Target: a maximum zone-centre phonon frequency without LO shift of 537 cm⁻¹ for BaTiO3 (Amm2), within 1 cm⁻¹. To get there, the shear strain between [010] and [001] is changed and each run is calculated in the unnamed code with PBEsol. The available settings are 0, +1.5, +3 and +4.5 %, and no others can be run.

Starting at 0 %, the calculation gives 518 cm⁻¹. First run used the outermost setting, and the value was too low. That leaves settings on one side only. Next: +3 %, which gives 527 cm⁻¹. The last step went the right way but not far enough. Further on, at +4.5 %, the value is 536 cm⁻¹. Target reached, and the search ends after three runs.